Question: which of 14 crystals that contain gallium has a band gap of 0.300 eV, within 0.040 eV? The band gap is calculated with PBE+D3 in VASP, one candidate at a time. From earlier calculations, the candidates have the following values of mean nearest-neighbour distance.

```
candidate	structure	mean nearest-neighbour distance (Å)
GaInSb2	P3m1	2.72
GaInSbAs	Pmm2	2.61
Ga4TeSeS2	P3m1	2.45
GaIn3As4	P-43m	2.56
GaSe	P6_3/mmc	2.46
AlGaIn2As4	P-42m	2.53
GaAlP2	P-4m2	2.37
GaInCu2O4	P-3m1	1.92
Ga3InSbAs3	Cm	2.52
GaAlN2	P4/mmm	2.08
Ga2SeS	P-6m2	2.41
GaAs	NiAs type	2.68
GaAs	wurtzite	2.47
Ga4In2SbAs5	P3m1	2.54
```

For crystals that contain gallium, earlier results indicate that the band gap is mostly smaller where the mean nearest-neighbour distance is larger. The search uses this to decide which candidate to try. Run 1 is GaAs (NiAs type). Its band gap comes out as 0.000 eV. This is too low. The next candidate is GaIn3As4, whose mean nearest-neighbour distance is smaller, at 2.56 Å. It gives 0.000 eV. That is too low. So the next candidate has a smaller mean nearest-neighbour distance: Ga4TeSeS2, with 2.45 Å. It gives 0.382 eV. A straight line through the last two points meets the target near a mean nearest-neighbour distance of 2.47 Å. Among those left, GaAs (wurtzite) is nearest with 2.47 Å. Its result is 0.313 eV. That matches 0.300 eV. Search done after four runs.